For BaSnO3 (cubic perovskite), the biaxial strain in the (111) plane is to be found at which the volume per atom equals 13.83 Å³ to within 0.03 Å³. The question is answered by calculations with HSE06, using the unnamed code. No settings other than -3, -2, -1 and 0 % were considered in the calculations.

The search is started at −2 %, where 13.62 Å³ is obtained. The next run used 0 %, which gave 14.00 Å³. This setting was chosen on the side indicated by physics, since stretching a crystal usually gives it more volume and the preceding value was too low.

A linear estimate through the last two results gives about −0.9 %. The closest available setting, −1 %, is used next and yields 13.81 Å³. This value lies within the tolerance, so the search was concluded after three runs.